### Finding a target mean nearest-neighbour distance for Al3B3SbP2N3 (P31m) by varying the biaxial strain in the (0001) plane

At which biaxial strain in the (0001) plane does the mean nearest-neighbour distance of Al3B3SbP2N3 (P31m) reach 1.805 Å, within 0.001 Å? We answer this with calculations using PET-OMat-S in UPET 0.3.1. Runs are available at -0.75, 0, +0.75 and +1.5 % and at no other settings.

Starting at 0 %, the calculation returns 1.811 Å.

Our current value is too high. Because stretching a crystal usually moves its atoms apart, the next run uses -0.75 %, and the result is 1.805 Å.

This is within the tolerance of the target, so the search ends here after two runs.